Which of 11 crystals of space group R-3m has a linear thermal expansion coefficient at 300 K of 8.04 ×10⁻⁶/K, within 0.60 ×10⁻⁶/K? I calculate the linear thermal expansion coefficient at 300 K candidate by candidate with PET-OMAD-S in UPET 0.3.1.

For each candidate the Debye temperature is available from earlier calculations and is listed here.

```
candidate  elastic Debye temperature (K)
Ta2VB6                            722.96
Sr2NCl                            318.26
CdPb3Te4                          149.20
Rh                                485.74
Mg2PI                             303.38
TiV2B6                           1114.93
Sr2BrN                            285.54
ZrV2B6                            989.57
Ti2VB6                           1161.43
HfV2B6                            871.48
RbScS2                            351.17
```

For crystals of space group R-3m, earlier results show the Debye temperature and the linear thermal expansion coefficient at 300 K mostly moving in opposite directions: a higher Debye temperature, a smaller linear thermal expansion coefficient at 300 K. I choose the candidates with this in mind.

I start with HfV2B6. Its linear thermal expansion coefficient at 300 K comes out as 6.33 ×10⁻⁶/K.

The value is below the target. I move to Ta2VB6, whose Debye temperature is lower (722.96 K), and obtain 6.98 ×10⁻⁶/K.

From a straight line through the previous two points, I expect the target at a Debye temperature of roughly 480.76 K. I calculate Rh (485.74 K), the nearest one left, and obtain 7.65 ×10⁻⁶/K.

This is the crystal sought. The search is complete.